I looked for the biaxial strain in the (001) plane that brings the density of Al5GaAs6 (Pmm2) to 4.00 g/cm³, within 0.01 g/cm³, using PBEsol in VASP 6.6.1. The calculations can only be done at -1.2, 0, +1.2 and +2.4 %. Any answer has to come from that set.

I started at 0 % and got 3.95 g/cm³. The value so far is too low. Since stretching a crystal usually lowers its density, the next setting to try is -1.2 %, which gave 4.00 g/cm³. Good enough, as it's inside the tolerance, and the search ends there.